## Screening crystals of space group F-43m that contain cobalt for a target degree of spin polarisation near the Fermi level

We sought which of 8 crystals of space group F-43m that contain cobalt has a degree of spin polarisation near the Fermi level of 67 %, within 2 %, calculating the degree of spin polarisation near the Fermi level one candidate at a time with PBE in the unnamed plane-wave code. From earlier calculations, the volume per atom is available for all candidates. These values are listed below.

| candidate | volume per atom (Å³) |
|---|---|
| CoW2Si | 13.9 |
| FeCoPt2 | 14.2 |
| FeCoPd2 | 13.8 |
| TiNbCo4 | 12.5 |
| Mn2CoSi | 11.1 |
| CoRe2Si | 13.4 |
| FeCoNi2 | 11.2 |
| Mn2FeCo | 11.4 |

In earlier results for crystals of space group F-43m that contain cobalt, crystals with a larger volume per atom mostly had a lower degree of spin polarisation near the Fermi level, which guides the selection here.

1. A first calculation for TiNbCo4 gives 11 %.
2. Since the result falls short of the target, we moved to a smaller volume per atom and calculated Mn2CoSi (11.1 Å³), obtaining 100 %.
3. A linear estimate from the last two results places the target near a volume per atom of 11.6 Å³. The closest remaining candidate is Mn2FeCo, with 11.4 Å³. It gives 67 %.

This matches the target of 67 % within the tolerance, so this crystal is the one in question.